This entry records a search for the shear strain between [110] and [001] at which Sr3Hf2SnO9 (P4/mmm) has a mean nearest-neighbour distance of 2.195 Å, to within 0.001 Å. All runs use PET-MAD-S 1.6+D3(BJ) in UPET. Calculations could be carried out only at the following settings: 0, +1.8, +3.6 and +5.4 %.

At 0 %, the result was 2.206 Å. Because the first run was made at the extreme setting and its result was too high, the search can proceed in one direction only. The run at +3.6 % followed and gave 2.198 Å. According to a linear estimate based on the last two runs, the target lies at about +5.0 %. The nearest possible setting is +5.4 %, and it gave 2.194 Å. This result falls within the accepted tolerance around the target of 2.195 Å. No further setting was tested.